Using MACE-MPA-0 in MACE, the transverse speed of sound was calculated for one candidate at a time, to find which of 15 crystals of space group Pnma reaches 2.80 km/s, within 0.09 km/s.

The mean nearest-neighbour distance of each candidate is known from earlier calculations and listed below.

| candidate | mean nearest-neighbour distance (Å) |
|---|---|
| HfTaSi | 2.65 |
| TlSbS3 | 2.63 |
| TiTaSi | 2.58 |
| MgHfO3 | 2.07 |
| MnAsS | 2.37 |
| MgCuP | 2.49 |
| PdSi | 2.46 |
| SrH2 | 2.48 |
| ZrTaSi | 2.67 |
| SrCaO2 | 2.38 |
| Co2NiB | 2.04 |
| SrGaBO4 | 1.68 |
| YGaO3 | 2.06 |
| V3C2 | 2.07 |
| Y2O3 | 2.29 |

For crystals of space group Pnma, previous calculations suggest a simple rule: where the mean nearest-neighbour distance is larger, the transverse speed of sound is mostly lower. The next candidate is picked accordingly.

Starting with Y2O3, the calculated transverse speed of sound is 3.33 km/s. Too high, so we looked for a larger mean nearest-neighbour distance. The choice is SrH2, whose mean nearest-neighbour distance is 2.48 Å, and the result is 2.58 km/s. The result lies below the target. We therefore moved to a smaller mean nearest-neighbour distance and tried SrCaO2 (2.38 Å), which gives 3.14 km/s. A linear estimate from the last two results points to a mean nearest-neighbour distance near 2.44 Å. The closest remaining candidate is PdSi, at 2.46 Å, which yields 2.82 km/s. The search is finished: this is the crystal that was sought, found after four runs.